We looked for the biaxial strain in the (100) plane at which Na3V6N11 (P4bm) has an effective electron mass of 1.572 mₑ, to within 0.010 mₑ, using r2SCAN in the unnamed code. Runs were only possible at 0, +1.2, +2.4 and +3.6 %.

The search began at +3.6 %. The result was 1.855 mₑ.
After the first run at the end of the range gave too high a value, the only settings left were on one side of it. We ran +1.2 % next. The result was 1.632 mₑ.
A straight line through the last two runs reached the target at about +0.6 %. The nearest available setting was 0 %, which gave 1.571 mₑ.
It lay within the tolerance, and the search stopped there.